The aim is to find which of 10 crystals that contain terbium has a volume per atom of 29.137 Å³ to within 0.200 Å³. Candidates are taken one at a time and calculated with PBEsol in VASP. Each candidate's mean atomic mass is already available and is shown in the table.

```
candidate	mean atomic mass (u)
TbZn2Al (Heusler)	79
TbGaIn2 (Heusler)	115
TbNiSb (half-Heusler)	113
TbZn2In (Heusler)	101
TbYNi4 (F-43m)	80
TbAs (rock salt)	117
TbYAl4 (P6/mmm)	59
TbGaAs (P-6m2)	101
TbTe (rock salt)	143
LiTbSn (half-Heusler)	95
```

Earlier results suggest a useful rule for crystals that contain terbium: those with a higher mean atomic mass mostly have a larger volume per atom. The search followed this rule.

1. For LiTbSn, the first candidate, the calculated volume per atom is 23.258 Å³.
2. The last result falls short, so we go to TbTe, where the mean atomic mass is higher (143 u). The calculation gives 29.046 Å³.

That matches the target of 29.137 Å³, and the search stops after two runs.